Locating a crystal with a specified band gap among crystals of space group I-4

Target: a band gap of 1.38 eV, within 0.10 eV, among 14 crystals of space group I-4. Candidates are calculated sequentially with r2SCAN in GPAW 26.7.0. Before these calculations, all structures had been relaxed with PBEsol. Each candidate's mean atomic mass has already been determined and is shown in the following table.

| candidate | mean atomic mass (u) |
|---|---|
| HgAl2Se4 | 81.49 |
| Ga2HgTe4 | 121.49 |
| Ga4InAs4P | 72.44 |
| Al2HgTe4 | 109.28 |
| BNO4 | 14.80 |
| YTaGe2O8 | 45.26 |
| Si5GeN8 | 23.22 |
| SrW2PbO8 | 65.87 |
| CaIn2Se4 | 83.66 |
| MgZnSi2As4 | 55.69 |
| AlInHgSe4 | 94.04 |
| Sr2WMoO8 | 48.59 |
| In2HgTe4 | 134.38 |
| ZnGa2S4 | 47.58 |

For crystals of space group I-4, earlier calculations indicate that a smaller band gap mostly accompanies a higher mean atomic mass. The candidates are ranked accordingly.

The first candidate is Si5GeN8, with a calculated band gap of 4.25 eV.

Since the value is too high, HgAl2Se4 is tried next because of its higher mean atomic mass of 81.49 u. Its result is 2.04 eV.

From the last two results, a linear estimate places the target at about 98.89 u in mean atomic mass. Among those left, AlInHgSe4 is nearest, with 94.04 u, and returns 1.42 eV.

That matches the target within the tolerance, and the search stops.